Among 13 crystals of space group R3, the one with a minimum direct gap of 1.4 eV, within 0.1 eV, is sought. The minimum direct gap is calculated with PBEsol in GPAW for one candidate at a time. Values of volume per atom from earlier calculations are given for each candidate in the following table.

| candidate | volume per atom (Å³) |
|---|---|
| Al2GaInSe6 | 21.75 |
| ScIn3O6 | 12.43 |
| MgTiSb2S6 | 21.53 |
| AlIn3O6 | 11.55 |
| Na2ZrMoO6 | 12.06 |
| Sr2CaGa3Si3H3 | 17.81 |
| Al2Se3 | 24.33 |
| SiGeSn2O6 | 14.20 |
| CsKGeH6O6 | 10.78 |
| Ga2InP3 | 22.09 |
| Cd2WGeO6 | 13.37 |
| Mg2ZrTiO6 | 10.80 |
| ZnCdSi2S6 | 18.42 |

For crystals of space group R3, it is known from earlier results that a larger volume per atom is mostly accompanied by a smaller minimum direct gap. This trend is used to select the next candidate.

1. The first candidate is Na2ZrMoO6, for which a minimum direct gap of 2.1 eV is obtained.
2. A larger volume per atom is sought in the next candidate because the last result lies above the target. This leads to SiGeSn2O6, with 14.20 Å³, which gives 3.0 eV.
3. The result for SiGeSn2O6 moved away from the target, contrary to the rule of thumb, which shows that the volume per atom is not the only factor. The search is continued. A larger volume per atom is sought in the next candidate because the last result lies above the target. This leads to Al2GaInSe6, with 21.75 Å³, which gives 0.4 eV.
4. A linear estimate from the last two results places the target near a volume per atom of 18.85 Å³. The closest remaining candidate is ZnCdSi2S6, at 18.42 Å³, which yields 1.5 eV.

This is within the tolerance around the target of 1.4 eV, so this crystal is the one sought. The search is ended after four runs.